Which biaxial strain in the (001) plane gives MgS (rock salt) a minimum direct gap of 3.79 eV, within 0.02 eV? Calculations with PBEsol in VASP 6.6.1 will tell us. Our options for the calculation are -2, -1, 0, +1 and +2 %. Any answer has to be one of these.

At 0 %, the first calculation comes out at 3.71 eV. That's too low, and from one run we can't tell which way to move, so the next run is at +2 %. It gives 3.43 eV. If the change were linear, the target would be at about -0.6 %. Nearest to that is -1 %, and the run there gives 3.78 eV. Close enough to 3.79 eV, and the search ends after three runs.